Setting the density of states near the Fermi level of Ti2Ag (I4/mmm) by adjusting the biaxial strain in the (001) plane

Aim: find the biaxial strain in the (001) plane at which Ti2Ag (I4/mmm) has a density of states near the Fermi level of 0.771 states/eV per atom, within 0.010 states/eV per atom, using PBEsol in ABINIT. The only available settings are -1, 0, +1 and +2 %.

The search starts at 0 %, which gives 0.702 states/eV per atom. Too low. One run gives no direction, so the second is at -1 %, giving 0.766 states/eV per atom. This is within tolerance of the target, so the search ends.